Using GPAW 26.7.0 with PBEsol, the workflow calculates the maximum zone-centre phonon frequency without LO shift of 12 crystals of space group I-42d one by one until it finds a value of 204 cm⁻¹, within 10 cm⁻¹. Earlier calculations already provide the bulk modulus for every candidate, and these values are collected in the following table.

| candidate | bulk modulus (GPa) |
|---|---|
| GaCuS2 | 88.85 |
| ZnSnSb2 | 48.00 |
| GaCuSe2 | 71.73 |
| CuBTe2 | 80.45 |
| MgSiAs2 | 62.73 |
| AlAuTe2 | 57.23 |
| Be2SeS | 88.02 |
| ZnSnAs2 | 60.82 |
| SrSiAs2 | 49.16 |
| CdGeAs2 | 61.88 |
| In2AsP | 62.28 |
| MgSiP2 | 75.32 |

In earlier results for crystals of space group I-42d, crystals whose bulk modulus is higher mostly have a maximum zone-centre phonon frequency without LO shift that is higher, which serves as a guide for the selection. The first candidate is GaCuS2, whose maximum zone-centre phonon frequency without LO shift comes out as 364 cm⁻¹. This is too high, so the next candidate should have a lower bulk modulus. The choice is MgSiP2, whose bulk modulus is 75.32 GPa, and it gives 480 cm⁻¹. Contrary to the rule of thumb, MgSiP2 lands further from the target, so the bulk modulus cannot be the only factor. The search goes on. Since the result lies above the target, a crystal with a lower bulk modulus is taken next: ZnSnSb2, at 48.00 GPa, which gives 203 cm⁻¹. This crystal is therefore the one the search was looking for, and the search ends after three runs.